Tuning the strain normal to the plane of GaAlN2 (P3m1) by biaxial strain in the (0001) plane

The goal is a strain normal to the plane of -0.99 % for GaAlN2 (P3m1), within 0.10 %. We vary the biaxial strain in the (0001) plane and calculate with PET-OMAD-S in UPET 0.3.1. Calculations are available only at -2, -1, +1 and +2 %.

Run one uses -1 % and gives 0.52 %. So far the value is too high. The next setting is +1 %, chosen because a crystal that is stretched in a plane usually gets thinner across it. It gives -0.52 %. A straight line through the last two runs reaches the target at about +1.9 %. The nearest available setting is +2 %. It gives -1.02 %. It matches the target of -0.99 % within the tolerance. No further runs are needed.

A full list of the runs, in order, is given below.

```json
[
  {"strain (%)": -1, "normal strain (%)": 0.52},
  {"strain (%)": 1, "normal strain (%)": -0.52},
  {"strain (%)": 2, "normal strain (%)": -1.02}
]
```